The question is which strain along [001] under uniaxial stress brings the density of states near the Fermi level of GaCo (CsCl type) to 0.66 states/eV per atom, with a tolerance of 0.01 states/eV per atom. It is answered with PBEsol calculations in VASP 6.6.1. Results can be obtained for 0, +1.2, +2.4 and +3.6 %, and for no setting in between or beyond.

Starting at 0 %, the result is 0.71 states/eV per atom.
The first run used the setting at one end of the range. Its value was too high. Only settings on one side are left, so +1.2 % is next. It gives 0.66 states/eV per atom.
This meets the target within the tolerance. The search ends after two runs.